## Looking for a target electron affinity among films that contain calcium

The question here is which of 9 films that contain calcium has an electron affinity of 2.08 eV, within 0.05 eV. We calculate the electron affinity for one candidate at a time with HSE06 in Quantum ESPRESSO. Before these calculations, all structures were relaxed with r2SCAN. The table below lists the band gap for each candidate, as found in earlier calculations.

| candidate | crystal structure | film | band gap (eV) |
|---|---|---|---|
| CaSO4(001) | Cmcm | 3.5 Å | 6.4 |
| CaCl2(001) | Pnnm | 4.1 Å | 6.8 |
| CaMoO4(001) | I4_1/a | 8.5 Å | 4.8 |
| Ca3Br2F4(111) | – | 9 Å, Br at the surface | 5.4 |
| CaC2(010) | C2/c | 8.2 Å | 3.4 |
| Ca3Cl2F4(111) | – | 9 Å, Cl at the surface | 6.9 |
| CaZn2P2(11-20) | P-3m1 | 8.0 Å | 2.0 |
| CaF2(111) | – | 9 Å, F at the surface | 8.6 |
| CaBr2(001) | rutile | 8.8 Å | 5.3 |

The choice is guided by a trend seen in earlier results for films that contain calcium: the ones with a larger band gap mostly have a smaller electron affinity.

Our first calculation is for CaZn2P2(11-20). The result is 2.55 eV. That is too high. The next candidate, CaC2(010), has a larger band gap (3.4 eV) and gives 2.78 eV. CaC2(010) does not follow the rule of thumb: its result moved away from the target. So the band gap is not everything, and we continue. To bring the value down, we choose a crystal with a larger band gap, namely CaBr2(001) (5.3 eV). The result is 2.05 eV. So this crystal matches within the tolerance, and the search stops here.